### Tuning the in-plane stress of AlGaO3 (R-3) by biaxial strain in the (0001) plane

To find the biaxial strain in the (0001) plane giving AlGaO3 (R-3) an in-plane stress of 3.91 GPa (tolerance 0.70 GPa), a series of PBE calculations was run in VASP 6.6.1. Permitted settings for the runs: -1.5, -0.75, +0.75 and +1.5 %.

The first run, at −1.5 %, gives −7.65 GPa.

More stretching needs more tensile stress, and the value so far is too low. The next run accordingly uses +0.75 % and yields 3.55 GPa.

This meets the target of 3.91 GPa within the tolerance, and the search stops here.